Using PBE in GPAW, the biaxial strain in the (0001) plane was adjusted from run to run to bring the volume per atom of In2AsP (R3m) to 29.0 Å³, within 0.1 Å³. The available settings are limited to -1.5, 0, +1.5 and +3 %.

The search begins at 0 %, which yields 27.8 Å³. It is known that stretching a crystal usually gives it more volume. As the value at this point was too low, +3 % was chosen next and returned 29.0 Å³. As this is close enough to the target of 29.0 Å³, no further runs were needed.